Using PBE in GPAW 26.7.0, the formation energy is calculated for candidates from a set of 12 crystals of space group Immm, one after another, until one reaches -0.450 eV/atom within 0.080 eV/atom.

The following table summarizes the mean nearest-neighbour distance of the candidates, as obtained in earlier calculations.

<table>
<tr><th>candidate</th><th>mean nearest-neighbour distance (Å)</th></tr>
<tr><td>Ta2NbC3</td><td>2.2327</td></tr>
<tr><td>YSc2Sb3</td><td>2.9537</td></tr>
<tr><td>Si3SnO8</td><td>1.8183</td></tr>
<tr><td>ZrNbGe2</td><td>2.6986</td></tr>
<tr><td>YSc2N3</td><td>2.2742</td></tr>
<tr><td>Zr2TiC3</td><td>2.2684</td></tr>
<tr><td>HgPb2S3</td><td>2.8387</td></tr>
<tr><td>Pd3Pt2</td><td>2.7814</td></tr>
<tr><td>SnBi2Se3</td><td>3.0531</td></tr>
<tr><td>ZrHf2Si4SnO16</td><td>1.8642</td></tr>
<tr><td>Na2Au3</td><td>2.8574</td></tr>
<tr><td>ZrMo4N5</td><td>2.1424</td></tr>
</table>

Among crystals of space group Immm, a larger mean nearest-neighbour distance has mostly gone with a higher formation energy in earlier results, and the search makes use of this. For the first candidate, Si3SnO8, the calculated formation energy is -2.196 eV/atom. Since the result is below the target, a crystal with a larger mean nearest-neighbour distance is chosen next. This is ZrNbGe2, whose mean nearest-neighbour distance is 2.6986 Å, and its result is -0.425 eV/atom. This crystal meets the target of -0.450 eV/atom within the tolerance, and the search ends after two runs.